Goal: a mean nearest-neighbour distance of 2.0176 Å for InGaZnO4 (R3m), within 0.0005 Å, by choosing the biaxial strain in the (0001) plane. Method: MACE-MPA-0, run in MACE. Runs are available only at -2, -1, 0, +1 and +2 %.

The first run, at -1 %, gives 2.0081 Å. So far the value is too low. We know that stretching a crystal usually moves its atoms apart. The search therefore moves to 0 %. The result is 2.0128 Å. Draw a straight line through the last two results. It meets the target near +1.0 %. We run the nearest setting, +1 %, and get 2.0173 Å. That result is close enough to the target of 2.0176 Å. The search stops here.

For reference, the next table gathers all of these runs in the order in which they were done.

```
strain (%)  mean nearest-neighbour distance (Å)
-1                                       2.0081
0                                        2.0128
1                                        2.0173
```